The biaxial strain in the (10-10) plane required for the maximum zone-centre phonon frequency without LO shift of AlGaSbAs (R3m) to reach 342 cm⁻¹, within a tolerance of 1 cm⁻¹, is located by a series of PET-MAD-S 1.6 runs in UPET 0.3.1. Runs could be performed at -2, -1, 0, +1 and +2 % only.

The first run, at +1 %, gives 323 cm⁻¹.

As this value lies below the target and the direction of change is not yet known, a second run is performed at 0 %, giving 329 cm⁻¹.

A linear estimate from the last two runs places the target near −2.2 %, so the closest available setting, −2 %, is used next and yields 342 cm⁻¹.

The result falls within the tolerance, and the search was terminated at this point.